At which share of Os replaced by Fe does the onset of strong absorption of In3Os (P4_2/mnm) reach 1.02 eV, within 0.02 eV? This is determined by calculations with r2SCAN in VASP. Calculations can be carried out at 0, 25, 50 and 100 % and at no other settings.

Starting at 0 %, a value of 1.17 eV is found. 25 % was chosen next, because the first run, made at one end of the range, had given a value that was too high and left settings on only one side. It gave 1.03 eV. This is within the tolerance, and the search ends.